**Protocol: selecting one of the crystals that contain manganese by its band gap**

Which of 12 crystals that contain manganese has a band gap of 1.8 eV, within 0.1 eV? I calculate the band gap candidate by candidate with PBEsol+U in SIESTA 5.4.2. For the structures, I used those obtained earlier by relaxation with PBEsol.

The mean atomic mass is already known for each candidate:

| candidate | structure | mean atomic mass (u) |
|---|---|---|
| NaMnO2 | P-1 | 27.5 |
| MgMnO3 | R-3 | 25.4 |
| MnGa2O4 | spinel | 36.9 |
| Ba2MnHgO4 | P4/mmm | 74.3 |
| TaMn2AlO6 | Fm-3m | 41.4 |
| K2MnF4 | I4/mmm | 29.9 |
| BaMnO3 | P6_3/mmc | 48.1 |
| Li2MnO2 | P-3m1 | 20.2 |
| LiMnPO4 | Pnma | 22.4 |
| MnNiO3 | R-3 | 32.3 |
| Li2Mn3CoO8 | R3m | 26.1 |
| MnSnO3 | R-3 | 44.3 |

Guide for the search: among crystals that contain manganese, earlier results show that a higher mean atomic mass mostly comes with a smaller band gap.

1. The first candidate is MgMnO3, which gives 2.6 eV.
2. Too high. The next candidate has a higher mean atomic mass: MnGa2O4 (36.9 u). The result is 1.9 eV.

MnGa2O4 meets the target of 1.8 eV with 1.9 eV. The search took two runs.